Here's the question: at which pressure does the lattice parameter a of AlCo (CsCl type) reach 2.81 Å, to within 0.01 Å? We answer it with MEAM calculations in LAMMPS 22 Jul 2025. The runs available to us cover 0, 3, 6 and 9 GPa, and nothing in between.

At 0 GPa, the first calculation comes out at 2.86 Å. Here is the reasoning. The value is too high, and pressure usually shortens the lattice parameters. Following that, we pick 3 GPa and get 2.84 Å.

That went the right way but not far enough, so we go on to 6 GPa, which gives 2.83 Å. Right direction, but not far enough yet. Next is 9 GPa, further along, with 2.81 Å. So we are within the tolerance of the target and can stop here.